### Finding the strain along [100] under uniaxial stress that gives MgCu2Se2 (P-4m2) a chosen volume per atom

For MgCu2Se2 (P-4m2), the volume per atom is to be brought to 19.568 Å³ within 0.006 Å³ by choosing the strain along [100] under uniaxial stress. Runs use PET-MAD-S 1.6 in UPET. No setting other than -0.5, 0, +0.5 and +1 % can be run.

The search begins at +1 %, which gives 19.609 Å³. The value so far is too high. Since stretching a crystal usually gives it more volume, the next setting is 0 %, on the side this points to. It gives 19.551 Å³. Drawing a straight line through the last two results puts the target near +0.29 %. At +0.5 %, the nearest available, the value is 19.580 Å³. No setting meets the tolerance. The target of 19.568 Å³ lies between the results for 0 % and +0.5 %, which are neighbouring settings, but neither is close enough. The nearer is +0.5 %, at 19.580 Å³. A straight line between the two results reaches 19.568 Å³ at about +0.29 %.

For reference, the runs above in the order they were made.

```
strain (%)	volume per atom (Å³)
1	19.609
0	19.551
0.5	19.580
```